# Adjusting biaxial strain in the (110) plane to reach a target volume per atom in W (bcc)

This section finds the biaxial strain in the (110) plane at which the volume per atom of W (bcc) comes to 16.15 Å³, within 0.01 Å³, using calculations with SevenNet-l3i5 in SevenNet. Calculations are available only at -1.5, -1, -0.5 and 0 %.

The calculation at 0 %, the first in the series, gives 16.22 Å³.

The value found up to this point is too high. Stretching a crystal usually gives it more volume, so the search moves to −0.5 %, where the result is 16.15 Å³. The target is reached within the tolerance, and the search finishes here.